**CaClF (P4/nmm): biaxial strain in the (001) plane required for a target mean nearest-neighbour distance**

For CaClF (P4/nmm), the biaxial strain in the (001) plane giving a mean nearest-neighbour distance of 2.495 Å within 0.002 Å is sought by calculation (LDA, Quantum ESPRESSO 7.5). Available settings for the runs: -1.5, -0.75, 0, +0.75 and +1.5 %. No other values can be run.

First run at 0 %: 2.490 Å.

Value too low at this point. Because stretching a crystal usually moves its atoms apart, the correction points toward +0.75 %. Run at +0.75 %: 2.498 Å.

The target 2.495 Å falls between the results of the neighbouring settings 0 % and +0.75 %. Neither is within tolerance. Best available: +0.75 %, 2.498 Å. By linear interpolation the target would be reached near +0.47 %.